For a set of 11 crystals that contain hafnium, the task is to find one with a formation energy of -0.54 eV/atom, within 0.09 eV/atom. Candidates are calculated one by one with PBEsol in the unnamed plane-wave code.

Values of mean nearest-neighbour distance from earlier calculations are collected for all candidates in the following table.

| candidate | mean nearest-neighbour distance (Å) |
|---|---|
| HfV3N4 (Pm-3m) | 2.11 |
| Zr2HfTaFe8 (P3m1) | 2.55 |
| HfZnPd6 (P4/mmm) | 2.73 |
| HfTiSe4 (P2_1) | 2.57 |
| Sr2ZrHfO6 (P4/mbm) | 2.18 |
| ZrHfTi2VN5 (Imm2) | 2.13 |
| Hf3P2S3 (P-62m) | 2.54 |
| Hf2AlSi2 (Immm) | 2.55 |
| HfTaV2Ge2 (P4mm) | 2.59 |
| HfNbV2N4 (P4/mmm) | 2.11 |
| HfTiV2O8 (Cm) | 1.84 |

The choice was guided by earlier results for crystals that contain hafnium, among which those with a larger mean nearest-neighbour distance mostly also have a higher formation energy. Hf2AlSi2 is calculated first, with a result of -0.70 eV/atom. Since the value is too low, the next candidate is HfTaV2Ge2, with a larger mean nearest-neighbour distance of 2.59 Å. Its result is -0.56 eV/atom. The result matches the target of -0.54 eV/atom within the tolerance, so this crystal is the one sought.